Biaxial strain in the (010) plane as a means of setting the mean nearest-neighbour distance of PtIrGe2 (Pmc2_1)

This study identifies, by calculation, the biaxial strain in the (010) plane required for the mean nearest-neighbour distance of PtIrGe2 (Pmc2_1) to equal 2.4945 Å within 0.0005 Å. All runs use MACE-MPA-0 as implemented in MACE. No settings other than -3.6, -2.4, -1.2 and 0 % were included in the calculations.

A first run is performed at 0 % and gives 2.4971 Å. The present value is too high. Because stretching a crystal usually moves its atoms apart, the appropriate next setting is −1.2 %, and this yields 2.4945 Å. This value meets the target within the tolerance, and no further calculations are required.